We want to find the biaxial strain in the (001) plane at which W4SeS7 (Pm) attains a volume per atom of 17.254 Å³, to within 0.040 Å³. This is done with a series of calculations using PBE+D3(BJ) in VASP. The calculations, however, can only be carried out at -2.4, -1.6, -0.8 and 0 %, and at no other settings.

A first calculation at 0 % returns 17.728 Å³.

The result up to this point is too high. It is known that stretching a crystal usually gives it more volume, so the setting has to be shifted accordingly, and with −0.8 % the calculation gives 17.493 Å³.

A straight line through the last two runs reaches the target at about −1.61 %. The nearest available setting is −1.6 %, and there the result is 17.259 Å³.

This lies within the tolerance of the target, so the search ends here.